## Searching films with (110) faces for a given ionisation energy

Which of these 13 films with (110) faces has an ionisation energy of 4.48 eV? We accept anything within 0.10 eV and check candidates one by one with RPBE calculations in VASP. The geometry of each crystal comes from an earlier relaxation with PBE. Earlier calculations give us the band gap of every candidate, as listed here:

| candidate | crystal structure | film | band gap (eV) |
|---|---|---|---|
| SiGe(110) | zinc blende | 9.9 Å, H-capped | 1.19 |
| BeSiN2(110) | I-42d | 5.8 Å | 2.99 |
| AgCl(110) | rock salt | 11.9 Å | 1.22 |
| KCl(110) | – | 11 Å, K at the surface | 4.29 |
| PbSe(110) | rock salt | 13.2 Å | 1.03 |
| SrS(110) | rock salt | 12.8 Å | 2.22 |
| In3SbAs2(110) | – | 13 Å, Sb at the surface | 0.33 |
| TiSiO4(110) | I4_1md | 4.4 Å | 3.34 |
| HfSiO4(110) | F-43m | 11.7 Å | 0.71 |
| ZnO(110) | zinc blende | 9.8 Å | 1.20 |
| K3Ag2Cl5(110) | – | 11 Å, Ag at the surface | 2.43 |
| InN(110) | zinc blende | 7.1 Å | 0.64 |
| InBi(110) | zinc blende | 4.8 Å | 0.77 |

To choose the next candidate, we lean on earlier results for films with (110) faces, which show that those with a larger band gap mostly have a higher ionisation energy. First up is ZnO(110), with an ionisation energy of 5.80 eV. The result exceeds the target, so a smaller band gap is needed. In3SbAs2(110) has 0.33 eV and gives 4.45 eV. That matches the target of 4.48 eV, and we can stop after two runs.